One by one, 13 crystals that contain indium are calculated with r2SCANh in VASP, with the goal of finding a minimum direct gap of 3.835 eV within 0.100 eV. All calculations start from crystal structures that were first relaxed with PBE.

We start from the mean atomic mass of the candidates, which is known and listed here.

```
candidate   structure  mean atomic mass (u)
LuInO3            R32                    68
AlIn3N4          Cmmm                    53
AlGaIn2Sb4        R3m                   102
In2AsP           P3m1                    84
GaIn3N4         P-43m                    59
Y2ScInN4         Pmmm                    49
AlInO3       P6_3/mmc                    38
AlIn3P4         P-43m                    62
Ga2InAs2P        P3m1                    73
AlIn3SbP3        Amm2                    73
In2S3            Imm2                    65
In3BiO6            R3                    65
InSb         wurtzite                   118
```

Among crystals that contain indium, a higher mean atomic mass has mostly gone together with a smaller minimum direct gap in earlier results, and the search makes use of this. We begin with In3BiO6, for which the calculation gives 3.366 eV. Being below the target, this result leads us to GaIn3N4, which has a lower mean atomic mass of 59 u. The calculation returns 0.776 eV. The result for GaIn3N4 moved away from the target, against the rule of thumb, so the mean atomic mass is evidently not all that matters. The search continues. Being below the target, this result leads us to AlInO3, which has a lower mean atomic mass of 38 u. The calculation returns 3.927 eV. This crystal is therefore the one being looked for, and the search stops.